### Adjusting the biaxial strain in the (001) plane to set the density of states near the Fermi level of Zn2Fe3Co3C2 (P4mm)

The question was at which biaxial strain in the (001) plane the density of states near the Fermi level of Zn2Fe3Co3C2 (P4mm) would reach 0.76 states/eV per atom, within 0.01 states/eV per atom. Calculations with PBEsol in VASP 6.6.1 were used to answer it. Calculations could be performed at -2, -1, 0, +1 and +2 %, and at these settings alone.

The first run, at 0 %, gave 0.73 states/eV per atom.

The value was too low. Since one run alone did not indicate the direction, a second one followed at -2 %, giving 0.71 states/eV per atom.

By a linear estimate through the last two points, the target lay at about +3.0 %. At +2 %, the nearest setting that could be used, the result was 0.79 states/eV per atom.

The target was bracketed by the runs at 0 % and +2 %. A run at +1 %, which lay between them, gave 0.76 states/eV per atom.

This lay within the tolerance of the target, and the search ended there after four runs.